Out of 9 crystals of four elements, the goal is one with a formation energy of -3.3933 eV/atom, within 0.1000 eV/atom. Candidates are calculated one after another with rSCAN in VASP 6.6.1.

Previous calculations have already provided the volume per atom of all candidates, as shown here:

| candidate | structure | volume per atom (Å³) |
|---|---|---|
| Ta4Fe4BiSb3 | P-43m | 17.5 |
| ZrTi2NbSi8 | Pmm2 | 15.0 |
| Sr2TiSnO6 | Fm-3m | 12.6 |
| Si2GeSnO8 | Pmmm | 9.3 |
| BeCd2Te2S | I-4m2 | 27.5 |
| BaSrTi2O6 | Fm-3m | 12.3 |
| CrFePdPt | Pmm2 | 14.2 |
| MgTaVO6 | Cm | 11.6 |
| ScTa2AlO8 | P2 | 10.8 |

Among crystals of four elements, a larger volume per atom has mostly gone together with a higher formation energy in earlier results, and we can use that to pick candidates.

1. The calculation for Sr2TiSnO6, the first candidate, gives -3.0060 eV/atom.
2. The result is above the target, so I moved to a crystal with a smaller volume per atom, namely ScTa2AlO8 (10.8 Å³). That gives -3.3737 eV/atom.

So this crystal is the one, found after two runs.